# The density of states near the Fermi level of crystals that contain hafnium and the selection of a candidate

The search covered 12 crystals that contain hafnium, and the aim was a density of states near the Fermi level of 0.32 states/eV per atom, within 0.04 states/eV per atom. The density of states near the Fermi level was obtained for each candidate in turn with PBEsol in VASP.

Previous calculations supplied the volume per atom of all candidates, which are set out in the following table.

| candidate | volume per atom (Å³) |
|---|---|
| HfNbSn2O6 (Fm-3m) | 13.4 |
| HfNbSe4 (P-4m2) | 21.9 |
| HfSi3SnC3 (Cm) | 13.7 |
| HfC (P6_3/mmc) | 14.5 |
| HfNbB2 (R-3m) | 12.8 |
| Ba2HfTaO6 (P4/mmm) | 13.9 |
| ZrHf2MoN4 (P2/m) | 11.1 |
| HfW (CsCl type) | 17.9 |
| Hf3MoN4 (P-6m2) | 10.9 |
| SrHf5 (P2/m) | 24.0 |
| Hf3VAlSi3 (Pm) | 16.2 |
| HfNbSi2 (P4/mmm) | 17.5 |

Earlier results for crystals that contain hafnium had shown that those with a larger volume per atom mostly had a higher density of states near the Fermi level, and this guided the choice.

A first calculation, for HfC, gave a density of states near the Fermi level of 0.09 states/eV per atom. Since the result was too low, the search moved to Hf3VAlSi3, a crystal with a larger volume per atom of 16.2 Å³. Its value was 0.33 states/eV per atom. This result met the target of 0.32 states/eV per atom within the tolerance, so the crystal sought had been identified after two runs.